## Which strain along [100] under uniaxial stress gives Al3Ni2Pt (Fmm2) the desired transverse strain

We ask at which strain along [100] under uniaxial stress the transverse strain of Al3Ni2Pt (Fmm2) reaches 0.352 %, within 0.060 %. r2SCAN calculations in VASP answer this. Calculations are available only at -2.4, -1.2, +1.2 and +2.4 %.

Run one uses -2.4 % and gives 0.656 %. The current result is too high. It is known that a crystal that is stretched in one direction usually shrinks across it. The search therefore moves to -1.2 %, which gives 0.318 %. It matches the target of 0.352 % within the tolerance. No further runs are needed.